### Ionisation energy screening across films that contain selenium

Target: ionisation energy equal to 5.850 eV within 0.060 eV, among 9 films that contain selenium. Method LDA, code SIESTA, one candidate per run. The structures had been relaxed with PBEsol beforehand. Known band gaps from earlier calculations, per candidate:

| candidate | crystal structure | film | band gap (eV) |
|---|---|---|---|
| CdPb2SeS2(10-10) | P-3m1 | 3.6 Å | 0.3 |
| Zn4HgTe2Se3(11-20) | R3m | 4.2 Å | 2.4 |
| Zn4TeSe2S(11-20) | P3m1 | 8.0 Å | 2.2 |
| Pb5SeS4(010) | Immm | 5.9 Å | 1.4 |
| Rb2CaHfSe4(010) | C2/m | 8.1 Å | 2.1 |
| ZnCd3Se2S2(010) | Cm | 8.3 Å | 1.9 |
| GeSnSeS(11-20) | R3m | 4.0 Å | 1.0 |
| Zn3BeSeS3(11-20) | R3m | 5.6 Å | 2.2 |
| Ga2Se3(010) | Cc | 11.7 Å | 1.2 |

In films that contain selenium, the band gap and ionisation energy have mostly moved together in earlier results: a larger band gap, a higher ionisation energy. That is used to pick the next candidate. The calculated ionisation energy of CdPb2SeS2(10-10), the first candidate, is 4.573 eV. That is below target. Next is Pb5SeS4(010), with a larger band gap of 1.4 eV. Result: 4.599 eV. The result is too low. Zn4HgTe2Se3(11-20), whose band gap is 2.4 eV and so larger, gives 5.826 eV. Zn4HgTe2Se3(11-20) meets the target with 5.826 eV, after three runs.